Calculations with HSE06 in VASP are used to find the thickness of a film with (001) faces at which the minimum direct gap of AlN (rock salt) comes to 4.321 eV, within 0.001 eV. Before these calculations, the crystal structures were relaxed with PBEsol. The available runs cover 6.1, 8.1, 10.1 and 12.2 Å and nothing in between.

The search opens at 12.2 Å, where the result is 4.324 eV. An extreme setting was tried first, and the result was too high. The settings on the far side of it do not exist, so the search turns to 10.1 Å. This run gives 4.321 eV. That meets the target: at 10.1 Å, the value is 4.321 eV, after two runs in all.